## Which of the crystals that contain magnesium has the wanted minimum direct gap

Which of 12 crystals that contain magnesium has a minimum direct gap of 3.1 eV, within 0.1 eV? We calculate the minimum direct gap for one candidate at a time with r2SCAN in VASP. The mean atomic mass is already known for each candidate.

```
candidate    structure  mean atomic mass (u)
Mg3ZnTe4         P-43m                  81.1
Mg4PdO6           R-3c                  27.2
Mg3TeC           Pm-3m                  42.5
CsMgBiH6          P3m1                  41.4
MgCd2Hg3Se6       P3m1                 110.4
Mg3Be2Se4S       I-4m2                  43.9
NaMgBi          P4/nmm                  85.4
CaMg2CdSe4          Cm                  64.6
MgPbSe2         I4/mcm                  97.4
Mg2NCl            R-3m                  24.5
Mg3Zn3Ga4N8         C2                  36.7
Mg3GeO4           Cmmm                  26.2
```

In crystals that contain magnesium, a higher mean atomic mass tends to come with a smaller minimum direct gap. Earlier results show this, and it steers the next pick.

1. The first candidate is NaMgBi. Its minimum direct gap comes out as 0.8 eV.
2. The value is too low. Next comes Mg3GeO4, whose mean atomic mass is lower, at 26.2 u. It gives 2.7 eV.
3. Since the value is too low, the next candidate has a lower mean atomic mass. That is Mg2NCl, with 24.5 u. Its result is 3.1 eV.

This is the crystal we looked for.